### Adjusting biaxial strain in the (001) plane to obtain a given density for Al3Co2Cu (C2/m)

The aim is to find, by calculation with PBE in SIESTA, the biaxial strain in the (001) plane for which the density of Al3Co2Cu (C2/m) equals 5.82 g/cm³ within 0.01 g/cm³. Calculations are available at -3.6, -2.4, -1.2 and 0 % and at no other settings.

Starting at 0 % gives a value of 5.72 g/cm³. The value so far is too low. Since stretching a crystal usually lowers its density, the next setting is −2.4 %, which gives 5.90 g/cm³. A linear estimate from the last two results puts the target near −1.3 %. The closest setting that can be used is −1.2 %, where the result is 5.82 g/cm³. Since this falls within the tolerance, the search is complete.